## Search among crystals of three elements for a set minimum direct gap

Task: find which of 8 crystals of three elements has a minimum direct gap of 6.75 eV, within 0.20 eV. The minimum direct gap is calculated for one candidate at a time, with PBE in GPAW.

From earlier calculations, the mean nearest-neighbour distance of every candidate is known. It is listed below.

| candidate | structure | mean nearest-neighbour distance (Å) |
|---|---|---|
| CaMgF4 | Cmc2_1 | 2.0474 |
| HfSnO4 | Pnc2 | 2.0547 |
| Ge2Se3S | C2 | 2.3323 |
| NaTaO3 | cubic perovskite | 2.1562 |
| CdZnS2 | Pmc2_1 | 2.4086 |
| Pb2SeS | C2/m | 3.0279 |
| HfZnF6 | Fm-3m | 2.0224 |
| ZrSn3S8 | R-3m | 2.5961 |

Earlier results for crystals of three elements show that a larger mean nearest-neighbour distance mostly goes with a smaller minimum direct gap. This guides the choice. Run 1 is Pb2SeS. The minimum direct gap comes out at 0.41 eV. Too low, so we look for a smaller mean nearest-neighbour distance. NaTaO3 has 2.1562 Å. It gives 3.02 eV. Below target. Next candidate: HfZnF6, whose mean nearest-neighbour distance is smaller at 2.0224 Å. Result: 6.63 eV. This crystal fits the target 6.75 eV. The search ends here, after three runs.